The question is which of 11 crystals of space group I-4 reaches a band gap of 0.40 eV to within 0.09 eV. Candidates are calculated one after another with LDA in VASP. Below is the known mean atomic mass of every candidate.

| candidate | mean atomic mass (u) |
|---|---|
| ZnCu2PbS4 | 65.99 |
| ZnAu2SiSe4 | 100.41 |
| Sc2CdS4 | 47.22 |
| InPS4 | 45.67 |
| Cu2ZnSnS4 | 54.93 |
| ZnAlGaSe4 | 68.28 |
| YNbGe2O8 | 37.92 |
| Ga4Sb2AsP | 78.54 |
| NaAg2PS4 | 49.74 |
| Hg2SnSe4 | 119.40 |
| GaInAg2Te4 | 113.84 |

The choice is guided by earlier results for crystals of space group I-4: in most of them, a higher mean atomic mass is accompanied by a smaller band gap. The search starts with Sc2CdS4, which gives 2.17 eV. Too high. Moving to a higher mean atomic mass, the search takes ZnAu2SiSe4, whose mean atomic mass is 100.41 u, and obtains 0.00 eV. Too low. Moving to a lower mean atomic mass, the search takes Ga4Sb2AsP, whose mean atomic mass is 78.54 u, and obtains 0.56 eV. No crystal was found to meet the target of 0.40 eV. According to the rule governing the search and the values obtained so far, the required mean atomic mass lies between 78.54 u and 100.41 u, and none of the untried candidates lies within that span. Closest recorded value: 0.56 eV, for Ga4Sb2AsP.